### Finding the biaxial strain in the (010) plane at which SiGe4SnN8 (C2/m) reaches a target volume per atom

I looked for the biaxial strain in the (010) plane that brings the volume per atom of SiGe4SnN8 (C2/m) to 10.272 Å³, within 0.040 Å³, using PET-OMAD-S in UPET and trying one setting after another. I should add that I can only run the calculations at -1.2, 0, +1.2 and +2.4 % and at nothing in between.

At 0 %, the first calculation came out at 10.197 Å³. Since the value was too low and stretching a crystal usually gives it more volume, the sensible next step was +2.4 %. It gave 10.598 Å³.

Because the target falls between the values at 0 % and +2.4 %, the obvious next setting was +1.2 %, which gave 10.398 Å³. No setting reached the target in the end. 0 % and +1.2 % are neighbours among the available settings, and 10.272 Å³ lies between their results, yet neither result falls within the tolerance. The closer of the two is 0 %, with 10.197 Å³, and a straight line between them reaches the target at about +0.4 %.